### Biaxial strain in the (0001) plane as a control on the density of HfSnO3 (R-3)

We search for the biaxial strain in the (0001) plane that brings the density of HfSnO3 (R-3) to 6.77 g/cm³ within 0.02 g/cm³, using r2SCAN+rVV10 in VASP. Runs are available at -3, -1.5, 0, +1.5 and +3 % and at no other setting.

The first run, at 0 %, gives 6.80 g/cm³. With the value too high, the study turns to the side that the physics favours, because stretching a crystal usually lowers its density. It runs +1.5 % and obtains 6.71 g/cm³. No available setting meets the tolerance. The neighbouring settings 0 % and +1.5 % bracket the target of 6.77 g/cm³, yet both miss it. Of the two, 0 % comes closest at 6.80 g/cm³. Linear interpolation places the target at about +0.5 %.